## Matching a wanted density within crystals that contain nickel

This search looks for a crystal with a density of 9.58 g/cm³, within 0.30 g/cm³, among 11 crystals that contain nickel. Each candidate in turn gets a MACE-MPA-0 calculation in MACE. We already know the mean atomic mass of each candidate. The values follow.

```
candidate	mean atomic mass (u)
NiAu2Pd2Pt3 (Fmm2)	156.34
ZrHf2NiSi4 (Pm)	77.40
Ni5Si3Ge2 (C2/m)	52.30
Al4CoNiRu2 (Cmmm)	53.46
Co2NiPdPt2 (C2/m)	112.19
InNi2AuSb (P3m1)	110.19
TiFe3NiPt (Amm2)	78.20
FeNi2Ir3Si3 (P3m1)	92.68
Ni3Mo (Pmmn)	68.01
Y2NiSiS6 (P4/mmm)	45.70
NiSi (CsCl type)	43.39
```

The choice follows a trend in earlier results for crystals that contain nickel: where the mean atomic mass is higher, the density is mostly higher as well. First, we calculate TiFe3NiPt and obtain 10.00 g/cm³. Too high, so we turn to Ni3Mo, whose mean atomic mass of 68.01 u is lower. It gives 9.43 g/cm³. This crystal is the one the search looks for, so the search ends here.